For AlInP2 (P-4m2), the question is which biaxial strain in the (001) plane yields a mean nearest-neighbour distance of 2.432 Å, within 0.002 Å. The answer is sought through PBEsol calculations performed with VASP. Calculations are available only at the following settings: -1, 0, +1 and +2 %.

At -1 %, the initial calculation yields 2.429 Å.

At this stage the result is too low. It is known that stretching a crystal usually moves its atoms apart. The search therefore moves to +1 %, where the value is 2.444 Å.

Since the target falls between the values at -1 % and +1 %, the next run is made at 0 %, between them, and yields 2.437 Å.

The search ends without a suitable setting. Settings -1 % and 0 % are adjacent and bracket the target of 2.432 Å, but both results fall outside the tolerance. Of the two, -1 % comes closest, at 2.429 Å. A straight line between them would meet the target near -0.6 %.